# The mean nearest-neighbour distance of Mg3As2P4 (P-43m) as a function of the share of Mg replaced by Zn

At what share of Mg replaced by Zn does the mean nearest-neighbour distance of Mg3As2P4 (P-43m) come to 2.4577 Å, within a tolerance of 0.0030 Å? This is settled by calculations at the PET-MAD-S 1.6 level in UPET 0.3.1. Calculations are, however, available only at 0, 33.3, 66.7 and 100 %, so the answer must be drawn from these settings alone.

At 33.3 %, the calculation yields 2.4745 Å. The result lies above the target, but one run cannot indicate the direction to move. A second run at 0 % gives 2.4994 Å. On a linear estimate, the target should be met at approximately 56 %. The closest setting on offer is 66.7 %, and there the result is 2.4575 Å. The result lies within the tolerance, so no further runs are needed.